Which of 14 crystals that contain aluminium has an elastic constant C11 of 132.48 GPa, within 6.00 GPa? We calculate the elastic constant C11 for one candidate at a time with PET-OMat-S in UPET. From earlier calculations, the volume per atom of each candidate is already known, and the table below lists these values.

\begin{tabular}{lrr}
\hline
candidate & structure & volume per atom (Å³) \\
\hline
Al2InP3 & P3m1 & 22.59 \\
AlGa2SbP2 & I-4m2 & 23.65 \\
SrLiAl3P4 & P-43m & 22.80 \\
AlB3As2N2 & R3m & 11.20 \\
Ta3AlRu2 & P4/mmm & 16.44 \\
Al2In3P4N & R3m & 22.00 \\
Al5Cu & R-3c & 15.63 \\
Sc3Al3Ga2Ir & P-62m & 17.83 \\
TaAl4Co & R-3m & 16.98 \\
Mn3ZnAl5Cu3 & P4mm & 13.18 \\
Al2Co2Cu & R3m & 12.83 \\
Zn2AlAgTe4 & I-42m & 30.50 \\
AlFe & CsCl type & 11.88 \\
AlGa4P5 & R3m & 20.87 \\
\hline
\end{tabular}

Previous results for crystals that contain aluminium point to a simple trend, in which those with a larger volume per atom mostly have a lower elastic constant C11. The choice of candidates follows this trend.

1. For the first candidate, Ta3AlRu2, the calculation gives 343.63 GPa.
2. Too high, so we move to a larger volume per atom and try Zn2AlAgTe4 (30.50 Å³). Its result is 58.16 GPa.
3. Too low, so we move to a smaller volume per atom and try AlGa2SbP2 (23.65 Å³). Its result is 122.28 GPa.
4. Drawing a straight line through the last two points, we expect the target at a volume per atom of roughly 22.56 Å³. Al2InP3, with 22.59 Å³, is nearest among those left. Its result is 132.70 GPa.

The value agrees with the target within the tolerance, and the search is complete after four runs.